This section identifies which of 11 crystals that contain boron has a minimum direct gap of 3.2 eV, within 0.2 eV. The minimum direct gap is calculated for one candidate at a time with PBE0@PBE in GPAW. The crystal structures were relaxed beforehand with r2SCAN. The candidates and their previously known mean atomic mass are as follows.

| candidate | structure | mean atomic mass (u) |
|---|---|---|
| BP | wurtzite | 21 |
| B2S3 | P3_121 | 24 |
| AlIn3B2N6 | Cm | 40 |
| Ga2InBN4 | P3m1 | 40 |
| AlIn2BN4 | Pm | 40 |
| B3As2P | Imm2 | 36 |
| In2BAsP2 | Imm2 | 63 |
| SrAl2B2O7 | R32 | 23 |
| AlB3N4 | P-4m2 | 14 |
| AlB5N6 | P3m1 | 14 |
| B5Sb3As2 | Imm2 | 57 |

For crystals that contain boron, previous results show a smaller minimum direct gap in most cases where the mean atomic mass is higher. This relation directs the search. For the first candidate, B2S3, the calculation gives 3.8 eV. This is too high, so a crystal with a higher mean atomic mass is taken next: B3As2P, whose mean atomic mass is 36 u. It gives 3.2 eV. The result matches the target of 3.2 eV within the tolerance, so this is the crystal that was looked for.